We search 13 crystals that contain oxygen for one with a band gap of 2.30 eV, give or take 0.20 eV, running LDA in PySCF 2.15.1 for one candidate at a time. Before these calculations, another method, r2SCAN, relaxes the crystal structures.

We already have the mean atomic mass of each candidate, listed here:

| candidate | structure | mean atomic mass (u) |
|---|---|---|
| SrSnO3 | I4/mcm | 50.9 |
| LaAlO3 | R-3c | 42.8 |
| MgO | CsCl type | 20.2 |
| BaSbPO2 | P4/mmm | 64.4 |
| BaSrNb2O6 | P4/mmm | 50.7 |
| Zr2SiGeO8 | I-4m2 | 34.3 |
| Hf3WO8 | P-4m2 | 70.6 |
| TaSbO5 | Pmc2_1 | 54.7 |
| GeO2 | I-42d | 34.9 |
| ZrSeO | half-Heusler | 62.1 |
| Ca2MgO3 | P-3m1 | 25.4 |
| LaAl2BiO6 | I-42m | 49.8 |
| SrSnO3 | cubic perovskite | 50.9 |

Within crystals that contain oxygen, earlier results show that a higher mean atomic mass mostly means a smaller band gap. The search relies on this rule for these crystals only.

Zr2SiGeO8 goes first, with a band gap of 4.44 eV. Above target, so a higher mean atomic mass is next: TaSbO5 (54.7 u) gives 0.16 eV. Linear estimate: a mean atomic mass of about 44.5 u. Nearest remaining candidate: LaAlO3 (42.8 u). Result: 3.68 eV. We fit a straight line to the last two results and find a mean atomic mass of about 47.5 u. Among the rest, LaAl2BiO6 (49.8 u) is nearest. It gives 2.27 eV. This crystal is the one the search looks for, so it stops here.